# Searching among crystals of space group I4/mmm that contain phosphorus for a target maximum zone-centre phonon frequency without LO shift

Among 9 crystals of space group I4/mmm that contain phosphorus, we look for one with a maximum zone-centre phonon frequency without LO shift of 186.0 cm⁻¹, within 8.0 cm⁻¹. Each candidate is calculated in turn, using PET-MAD-S 1.6 in UPET.

We already have the mean atomic mass for all candidates. These values are listed here.

| candidate | mean atomic mass (u) |
|---|---|
| TaNb2P3 | 77 |
| BaSn2P2 | 87 |
| BaGe2P2 | 69 |
| YNi2P2 | 54 |
| Sr2ZnP2 | 61 |
| CaNi2P2 | 44 |
| Pb4P | 172 |
| In3AsP2 | 80 |
| YSc2InP4 | 52 |

We choose with a rule drawn from earlier results for crystals of space group I4/mmm that contain phosphorus: a higher mean atomic mass mostly means a lower maximum zone-centre phonon frequency without LO shift.

Our first choice is TaNb2P3. Its maximum zone-centre phonon frequency without LO shift is 372.0 cm⁻¹. The value exceeds the target, so we turn to a crystal with a higher mean atomic mass. For Pb4P, at 172 u, the result is 124.9 cm⁻¹. The result lies below the target. We therefore move to BaSn2P2, with a lower mean atomic mass of 87 u, and obtain 184.8 cm⁻¹. That matches 186.0 cm⁻¹ within the tolerance, so this crystal is the one sought, found after three runs.